## Target minimum direct gap of AlGa2In3Se6 (single layer): determination of the biaxial strain in its plane

Calculations with rVV10 in the unnamed code determine the biaxial strain in its plane at which the minimum direct gap of AlGa2In3Se6 (single layer) comes to 0.8 eV, within 0.1 eV. Calculations are available only at 0, +1.2, +2.4 and +4.8 %.

Starting at +2.4 % gives 1.1 eV. The value is too high. With only one run, the direction is unknown, so +4.8 % is tried next and gives 0.9 eV. The target 0.8 eV is met within the tolerance, which ends the search after two runs.